The minimum direct gap of BaSrZr2O6 (Amm2) is calculated at several values of shear strain between [100] and [010] with HSE06@PBE in GPAW 26.7.0, until it reaches 5.37 eV to within 0.01 eV. Structural relaxation was carried out separately, with PBEsol, before these values were calculated. The settings open to calculation are limited to 0, +1.12, +2.25 and +3.38 %.

The initial calculation, at 0 %, returns 5.46 eV.

A value above the target from the first run, taken at an end of the range, leaves only one direction open. Next in that direction is +1.12 %, with a result of 5.43 eV.

On a linear estimate from the two latest runs, the target lies near +3.4 %. The nearest setting is +3.38 %, giving 5.30 eV.

A straight line through the last two runs reaches the target at about +2.2 %. The nearest available setting is +2.25 %, which gives 5.37 eV.

This meets the target within the tolerance, so the search is complete after four runs.